Suppose we want the shortest interatomic distance of PbS (rock salt) to be 3.006 Å, give or take 0.002 Å. What pressure is needed? Calculations with PBE, using the unnamed code, will tell us. Each calculation has to use one of the settings listed here: -2, -1, 0, 0.3, 0.7, 1.5 and 5 GPa.

At 0.3 GPa, the first run comes out at 2.999 Å. So far the value is too low. Since pressure usually brings the atoms closer together, the next setting to try is −1 GPa, which gives 3.025 Å. Fitting a straight line to the last two runs puts the target at about −0.05 GPa. Running at the nearest available setting, 0 GPa, we obtain 3.005 Å. This is near enough to 3.006 Å, so we stop after three runs.